## The search for a specified minimum direct gap among crystals of three elements

Among 12 crystals of three elements, we seek one with a minimum direct gap of 1.660 eV (within 0.100 eV). Candidates are calculated singly, with PBE0@PBE in GPAW, until one meets this. The calculations use structures that had previously been relaxed with PBE+D3(BJ). For each candidate we already know the mean atomic mass, as listed below.

| candidate | structure | mean atomic mass (u) |
|---|---|---|
| Al3Ga5Te8 | P3m1 | 90.65 |
| WMo2S6 | Cm | 63.12 |
| TaPF8 | Cmmm | 36.39 |
| MgIn2Se4 | spinel | 81.40 |
| LiAsO3 | R3m | 25.97 |
| InB7N8 | Amm2 | 18.91 |
| AlGaCl6 | C2 | 38.68 |
| In6Se5S | Cm | 92.99 |
| CdGeBr6 | R3 | 83.06 |
| LiNO3 | R3m | 13.79 |
| MgSnO2 | P2_1/m | 43.75 |
| Ag4I3Cl | P3m1 | 105.95 |

Earlier results for crystals of three elements show that those with a higher mean atomic mass mostly have a smaller minimum direct gap. This guides the choice of the next candidate.

The search begins with MgSnO2, for which the calculation gives 3.812 eV. That is too high, so the next candidate is a crystal with a higher mean atomic mass: In6Se5S, whose mean atomic mass is 92.99 u. It gives 1.627 eV. This crystal is therefore the one we were looking for, and no further candidates need checking.